### Tuning the mean nearest-neighbour distance of ScInO3 (R-3) by thickness of a film with (0001) faces

This page records a search for the thickness of a film with (0001) faces that brings the mean nearest-neighbour distance of ScInO3 (R-3) to 2.053 Å (tolerance 0.001 Å), using PBEsol as implemented in Quantum ESPRESSO. Only the following settings can be computed: 4.8, 9.6, 14.4 and 19.2 Å.

At 4.8 Å, the initial calculation yields 2.005 Å. With the first run at the outermost setting and its value too low, only settings on the opposite side are left to consider. The next run, at 9.6 Å, gives 2.054 Å. This agrees with the target of 2.053 Å within the tolerance, and the search ends after two runs.